The task is to find, among 11 crystals that contain nickel, one with a formation energy of -0.645 eV/atom within 0.030 eV/atom. The formation energy is calculated with WC in SIESTA, candidate by candidate.

The candidates and their known mean atomic masses are listed below.

```
candidate,structure,mean atomic mass (u)
Al8Cd2NiPt,P2/m,57.9
AlNiCu,P3m1,49.7
NiAuO2,R-3m,71.9
In4NiCu,I422,96.9
FeNi,P2/m,57.3
La2NiSiS6,P4/mmm,55.7
ZrAlNi2,P6_3/mmc,58.9
Ni6SbSe2,I4mm,70.2
NiCu4AgSn2,R3m,82.3
Ni3Au,Cu3Au type,93.3
Mn3Zn4Ni,Cmmm,60.6
```

Earlier results show that for crystals that contain nickel the mean atomic mass and the formation energy mostly rise together: a higher mean atomic mass, a higher formation energy. The choice follows this rule.

Run 1, In4NiCu: -0.025 eV/atom. Too high. We move to a lower mean atomic mass and take NiAuO2 (71.9 u), which gives -0.624 eV/atom. This crystal is therefore the one looked for. Search complete after two runs.